### Crystals that contain nitrogen: which one has the wanted density

Which of 12 crystals that contain nitrogen has a density of 6.16 g/cm³, within 0.10 g/cm³? Candidates are calculated one at a time with r2SCAN using VASP 6.6.1.

For every candidate, the mean atomic mass is already available. The list follows.

| candidate | structure | mean atomic mass (u) |
|---|---|---|
| Ga8P3N5 | P3m1 | 45.0 |
| SrZrN2 | R-3m | 51.7 |
| AlGa3Sb2N2 | Cm | 63.5 |
| Sc2Al2InN5 | Immm | 32.9 |
| YScAlInN4 | Cm | 41.5 |
| ZrZnN2 | P3m1 | 46.2 |
| Tl3Se3N | R3m | 123.4 |
| YSc2AlN4 | Pmm2 | 32.7 |
| W2MoN3 | I4/mmm | 84.3 |
| Li4BrN | R-3m | 20.3 |
| Zr2V2C3N | R-3m | 41.8 |
| Y2AlInN4 | P2/m | 47.0 |

For crystals that contain nitrogen, earlier data link mean atomic mass and density. A higher mean atomic mass mostly comes with a higher density. The search follows this link.

The first candidate is YScAlInN4. Its density comes out as 5.69 g/cm³.

The value falls short of the target. The search moves to a higher mean atomic mass. ZrZnN2 has 46.2 u and gives 6.23 g/cm³.

This matches the target of 6.16 g/cm³ within the tolerance. The search ends with this crystal.